At what number of layers does the electron affinity of GaSe (P-6m2) reach 4.47 eV, within 0.01 eV? Calculations with LDA in VASP are used to answer this. Structural relaxation had been carried out earlier with PBE+D3(BJ). Results can be obtained at 1, 2, 3 and 4 layers and at no other setting.

The search begins at 1 layer, which gives 4.20 eV. The search began at the end of the range. That first value was too low. So the remaining settings all lie on one side. Next comes 2 layers, which gives 4.37 eV.

The change was in the right direction but too small, and 3 layers, further along, is tried next, giving 4.47 eV. This falls within the tolerance of the target, so the search ends.